We want to find the biaxial strain in its plane at which the film height of Sb2Te3 (single layer) reaches 7.440 Å, within 0.020 Å. To answer this, we run PBE calculations in the unnamed code. We are restricted here to a fixed set of settings, namely -2, -1, 0, +1 and +2 %.

We start with +1 % and obtain 7.341 Å. The result falls short of the target, and we do not yet know which way to go. So we try +2 %, where the value is 7.270 Å. A linear estimate from the last two runs points to about -0.4 %. The nearest setting we can use is 0 %, and it gives 7.406 Å. The direction was right, but the target is not yet reached. Going on to -2 %, we obtain 7.555 Å. With the target between the results at -2 % and 0 %, the next setting is -1 %, which lies between them. There the value is 7.483 Å. The search ends without a matching setting. The settings -1 % and 0 % are neighbours, and the target of 7.440 Å lies between their results, but neither result falls within the tolerance. The closer of the two is 0 %, with 7.406 Å. A straight line between the two results would reach the target at about -0.4 %.